# Looking among crystals of space group Imm2 for a given formation energy

We want to find, among 10 crystals of space group Imm2, a crystal whose formation energy is -2.139 eV/atom, allowing 0.090 eV/atom. The formation energy is calculated for one candidate after another with r2SCAN in the unnamed code.

For each candidate the mean nearest-neighbour distance is known from earlier calculations, and the values are as follows.

```
candidate     mean nearest-neighbour distance (Å)
AlGa2AsP2                                    2.38
HfTaWC3                                      2.22
HfNb3O8                                      2.01
MgZnAl2Ga2O8                                 1.93
TaMoN2                                       2.18
GaIn2N3                                      2.02
Sr2Ca2Bi2O                                   2.80
AlGa2SbAs2                                   2.50
In3As2P                                      2.59
K4HfCO6                                      1.94
```

Among crystals of space group Imm2, a larger mean nearest-neighbour distance has mostly gone with a higher formation energy in earlier results. We use this to decide which candidate to try.

1. For TaMoN2, the first candidate, the formation energy is -0.894 eV/atom.
2. Since the value is too high, we pick a candidate with a smaller mean nearest-neighbour distance. That is K4HfCO6, at 1.94 Å, which yields -2.173 eV/atom.

With this crystal the target of -2.139 eV/atom is met, and the search ends after two runs.